The task is to find the strain along [11-20] under uniaxial stress at which the transverse strain of TiMoSeS (P3m1) reaches 0.400 %, within 0.040 %. We answer it with PBEsol calculations in VASP. Here the available settings are -1.5, -0.75, +0.75 and +1.5 %, and results exist for no others.

A first calculation at -0.75 % yields 0.209 %. As the value we have is too low, we use the fact that a crystal that is stretched in one direction usually shrinks across it to decide where to go next. This points to -1.5 %, for which the calculation gives 0.417 %. With this result inside the tolerance, the search is finished.